The question here is which strain along [001] under uniaxial stress brings the band gap of BaZrO3 (cubic perovskite) to 4.07 eV, with a tolerance of 0.01 eV. The runs were done with mBJ in VASP. We took the structures as relaxed with r2SCAN and did not relax them again. The set of possible settings is limited to 0, +0.75, +1.5 and +2.25 %.

We start at 0 % and obtain 4.13 eV.

An extreme setting was used first, and the result was too high. The remaining candidates all lie on one side of it. Next is +0.75 %, with a result of 4.10 eV.

A linear estimate from the last two runs puts the target near +1.50 %. We run at +1.5 %, the closest setting available, and get 4.07 eV.

That is close enough to the target of 4.07 eV, and the search stops.